Goal: a density of 6.72 g/cm³, to within 0.30 g/cm³. The candidates are 9 crystals that contain rhodium. PBEsol calculations in VASP are run for one at a time.

We already have the mean atomic mass for all candidates:

| candidate | mean atomic mass (u) |
|---|---|
| Co2RhIr (Cm) | 103 |
| Ta6PtRh (P4/mmm) | 173 |
| Al6Co2NiPtRh2 (Imm2) | 62 |
| Al6CoRhRu4 (P4mm) | 61 |
| Al3Cu2Rh (P4/mmm) | 52 |
| Al4CoNiRh2 (I4mm) | 54 |
| NaLuRhSb (F-43m) | 106 |
| Mn3Rh3Sn2 (P4mm) | 89 |
| Ti3Rh (Cu3Au type) | 62 |

Earlier results for crystals that contain rhodium show a trend. Those with a higher mean atomic mass mostly have a higher density. This guides the choice.

For Al6CoRhRu4, the first candidate, the calculation gives 7.83 g/cm³.

Too high. We move to a lower mean atomic mass and pick Al3Cu2Rh (52 u). The result is 6.61 g/cm³.

It meets the tolerance. This crystal is the answer, found after two runs.